# The effective electron mass of crystals that contain hafnium: a search for a set value

We search among 17 crystals that contain hafnium for one with an effective electron mass of 0.73 mₑ. A difference of 0.05 mₑ is allowed. Each candidate is calculated in turn with LAK in VASP 6.6.1. The structures used here come from an earlier relaxation with PBE. Below is the band gap of each candidate, as found in earlier calculations.

```
candidate               band gap (eV)
Sr3Hf2O7 (I4/mmm)                 4.4
Sr4ZrHfTi2O12 (I4/mmm)            2.9
HfSi3GeSnN8 (Pm)                  2.7
ZrHfTi2O8 (Imm2)                  2.8
HfSiO4 (Pmmm)                     2.7
HfGeO4 (P-4m2)                    1.7
HfTi3S8 (P-4m2)                   0.6
ZrHf2SnO8 (Pm)                    3.4
ZrHfGe2O8 (I-4)                   4.8
HfTiPb2O6 (R3m)                   3.2
HfWO5 (I4mm)                      2.1
Zr2HfPb3O9 (Amm2)                 3.3
Ba3HfTi2O9 (P4mm)                 2.2
HfSi2GeO8 (I-4m2)                 2.1
Zr2HfSnO8 (P-4m2)                 3.3
ZrHfSiGeO8 (I-4)                  4.9
Ba2Hf2H3N3 (P-4m2)                1.9
```

Earlier results for crystals that contain hafnium show a pattern. Those with a larger band gap mostly have a larger effective electron mass. We use this to choose the next candidate.

The first candidate is HfWO5. Its effective electron mass comes out as 0.51 mₑ.

This is too low. So we pick a crystal with a larger band gap: Ba3HfTi2O9, with 2.2 eV. It gives 0.77 mₑ.

This is the crystal we want. It took two runs to find it.